**Screening of crystals that contain lead for a target band gap**

The aim was to identify, among 13 crystals that contain lead, a crystal whose band gap equals 1.8 eV to within 0.1 eV. Calculations at the HSEsol level were run with VASP for one candidate at a time. The geometries used were obtained from a preceding relaxation with LDA.

For all candidates, the mean atomic mass was known beforehand. The values are given below.

```
candidate,structure,mean atomic mass (u)
Si7PbC8,P3m1,31.2
CsPbF3,cubic perovskite,79.4
PbTe,rock salt,167.4
SrTi2PbO6,Fm-3m,48.7
RbNaPb2Cl6,P4/mmm,73.6
Cd4PbSeS4,I-4m2,86.4
RbNaPb2Br6,P4/mmm,100.2
Pb2TeSe,P4/mmm,155.2
SiPbO3,cubic perovskite,56.7
HgPbTeS,R3m,141.9
Pb4TeSe3,Imm2,149.2
PbTiO3,P4mm,60.6
RbNaPb2I6,P4/mmm,128.4
```

Among crystals that contain lead, a higher mean atomic mass has mostly been found together with a smaller band gap in earlier results. The choice of the next candidate is guided by this.

The calculations began with Pb2TeSe, whose band gap came out as 0.2 eV. A result below the target was obtained, so Cd4PbSeS4 was selected, having a lower mean atomic mass of 86.4 u. The calculation gave 1.8 eV. This crystal is therefore the one that was sought, and the search is ended.